**A crystal with a specified Debye temperature from among crystals of space group I4/mmm**

We sought which of 10 crystals of space group I4/mmm has a Debye temperature of 221.7 K, within 20.0 K, calculating the Debye temperature one candidate at a time with PBEsol in VASP 6.6.1. Earlier calculations provide the mean nearest-neighbour distance for every candidate, as summarized below.

| candidate | mean nearest-neighbour distance (Å) |
|---|---|
| Al2Cu | 2.6071 |
| Rb2MgF4 | 2.2426 |
| Pt2Si | 2.4632 |
| WSi2 | 2.5953 |
| ZrHf2C3 | 2.3003 |
| Ti2NbCN2 | 2.1138 |
| Zr2HfCN2 | 2.2746 |
| Sc4AlN5 | 2.1357 |
| SnPb4Se5 | 3.0147 |
| CaRu2P2 | 2.4791 |

In earlier results for crystals of space group I4/mmm, crystals with a larger mean nearest-neighbour distance mostly had a lower Debye temperature, which guides the selection here.

Calculated first, Zr2HfCN2 has a Debye temperature of 635.7 K. As the result is too high, Al2Cu was taken next because of its larger mean nearest-neighbour distance, 2.6071 Å, and it gives 304.1 K. Being too high, this led us to a candidate with a larger mean nearest-neighbour distance, namely SnPb4Se5 (3.0147 Å), for which the calculation gives 212.3 K. This crystal is therefore the one that was looked for, and the search ends after three runs.